Which of 9 films that contain zinc reaches a surface energy of 1.196 J/m², within 0.007 J/m²? Stillinger-Weber calculations in LAMMPS test one candidate at a time. From earlier calculations, the candidates have the following mean nearest-neighbour distances:

| candidate | crystal structure | film | mean nearest-neighbour distance (Å) |
|---|---|---|---|
| Zn5Te2Se2S(11-20) | R3m | 8.3 Å | 2.4657 |
| ZnCdSe2(11-20) | R3m | 10.3 Å | 2.4937 |
| Zn5Te2SeS2(010) | Imm2 | 8.2 Å | 2.4583 |
| Zn5Te4Se(100) | Imm2 | 8.5 Å | 2.5699 |
| Zn4CdTeSe4(11-20) | R3m | 8.2 Å | 2.4949 |
| HgZnTe2(110) | I-42d | 13.4 Å | 2.6850 |
| ZnCd2SeS2(100) | Imm2 | 8.1 Å | 2.4378 |
| Zn3Te2S(010) | Cm | 6.3 Å | 2.4723 |
| ZnS(110) | zinc blende | 7.6 Å | 2.3394 |

Earlier results for films that contain zinc show that a larger mean nearest-neighbour distance mostly goes with a lower surface energy, which guides the choice. Zn5Te2Se2S(11-20) comes first. Its surface energy is 0.806 J/m². The result is too low. Next comes ZnCd2SeS2(100), whose mean nearest-neighbour distance is smaller (2.4378 Å). It gives 0.925 J/m². From the last two results, a straight line points to a mean nearest-neighbour distance near 2.3743 Å. ZnS(110) is nearest among those left, with 2.3394 Å, and gives 1.192 J/m². This is the crystal that was wanted, and the search ends.